This study addressed the share of N replaced by P required for a density of 6.813 g/cm³ in GaN (rock salt), within 0.200 g/cm³. The density was calculated with PBEsol using the unnamed plane-wave code. Only the settings 0, 25, 50, 75 and 100 % were available for the calculations.

The starting point was 75 %, with a result of 5.362 g/cm³.
With the value below the target and only one run available, the direction was unknown. A second run at 50 % gave 5.779 g/cm³.
Since the last change was in the correct direction but too small, we continued to 25 % and obtained 6.395 g/cm³.
A straight line through the last two runs reached the target at about 8 %. The nearest available setting, 0 %, gave 7.403 g/cm³.
No available setting met the target. The target of 6.813 g/cm³ lay between the results for 0 % and 25 %, which are neighbouring settings, but neither result fell within the tolerance. The closest was 25 %, with 6.395 g/cm³. Linear interpolation between the two results placed the target at about 15 %.